For PtTeS (P6_3mc), the number of layers is varied until the energy above the bulk comes to 1.04 J/m² within 0.01 J/m². Runs use GPAW with PBE+D3(BJ). Only the settings 1, 2, 3 and 5 layers are available for runs.

A first run at 2 layers yields 1.08 J/m².

To find the direction from a result that is too high, a second run is made at 5 layers, giving 1.00 J/m².

The target lies between the results at 2 layers and 5 layers, so the next run is at 3 layers, between them. It gives 1.04 J/m².

With this result inside the tolerance, the search for 1.04 J/m² is complete.